## Step by step: reaching a chosen mean nearest-neighbour distance in HfN (NiAs type) by changing the strain along [0001] under uniaxial stress

Here we search for the strain along [0001] under uniaxial stress that gives HfN (NiAs type) a mean nearest-neighbour distance of 2.2755 Å, with a tolerance of 0.0009 Å, by running MACE-MPA-0 calculations in MACE. Runs are available at 0, +1.2, +2.4 and +3.6 % and at no other settings.

The first run, at 0 %, gives 2.2693 Å. A value that is too low can be corrected with some basic physics: stretching a crystal usually moves its atoms apart. So we move to +2.4 %. This gives 2.2807 Å. The straight line through our last two points crosses the target near +1.3 %. Running at +1.2 %, the closest setting, gives 2.2749 Å. This result is close enough to the target, so the search stops after three runs.

It helps to collect all the runs in one place, so the table below gives them in the order they were made.

```
strain (%),mean nearest-neighbour distance (Å)
0,2.2693
2.4,2.2807
1.2,2.2749
```